Among 11 crystals of space group P4/mmm, which one reaches a Debye temperature of 499.0 K within 10.0 K? MACE-MPA-0 calculations in MACE 0.3.16 test one candidate at a time.

For each candidate, the mean atomic mass is already available:

| candidate | mean atomic mass (u) |
|---|---|
| BaSr2PbO | 107.2 |
| TiTaB2 | 62.6 |
| Mg2ZrHfO6 | 41.4 |
| TiAlIr2 | 114.8 |
| MgGa6Pd | 68.6 |
| ZrVAl6 | 38.0 |
| KLaTi2O6 | 37.0 |
| Cr5Mo3 | 68.5 |
| Ca2TiRuO6 | 32.5 |
| LiYHf2O6 | 54.9 |
| Ti5Ni3 | 51.9 |

Among crystals of space group P4/mmm, a higher mean atomic mass has mostly gone with a lower Debye temperature in earlier results, and the search uses this as a guide.

The calculation for MgGa6Pd comes first and yields 139.0 K.

The result is too low. A crystal with a lower mean atomic mass follows, Ca2TiRuO6 at 32.5 u, and gives 568.5 K.

The last two results, joined by a straight line, call for a mean atomic mass near 38.3 u. Among those left, ZrVAl6 (38.0 u) is closest. It gives 500.4 K.

ZrVAl6 meets the target with 500.4 K, after three runs.